The question was which of 13 crystals that contain arsenic had a band gap of 1.2 eV, within 0.1 eV. We calculated the band gap one candidate at a time, with r2SCAN in VASP. All the crystal structures had been relaxed beforehand with PBEsol, and those were the structures the calculations used.

For every candidate the mean atomic mass was on hand from the start, listed in the table below.

```
candidate     structure  mean atomic mass (u)
Al5SbAs4            R3m                    56
Ga5InAs5P          P3m1                    72
BiAsO4           I4_1/a                    58
GaIn4Sb3As2         R3m                   104
AlGaIn2As2P2       Pmm2                    67
Al5As3P2             Cm                    42
BaSrGa2As2           Pm                    86
In8As7P           I-42m                    92
In3Sb2As           P3m1                   110
Eu2Sc2As2C        P-6m2                    79
Ni2AsBr           P-4m2                    68
AlGaIn2SbAs3       Pmm2                    84
GdAs          NiAs type                   116
```

Earlier results for crystals that contain arsenic showed that those with a higher mean atomic mass mostly had a smaller band gap. We used that to guide the choice. We started with GdAs, which gave 0.0 eV. To bring the value up, the next pick had a lower mean atomic mass. It was BaSrGa2As2, whose mean atomic mass was 86 u, and the result was 0.3 eV. That was too low, so the next crystal had a lower mean atomic mass. It was AlGaIn2As2P2, with 67 u, and it gave 1.2 eV. That result met the target, and we were done after three runs.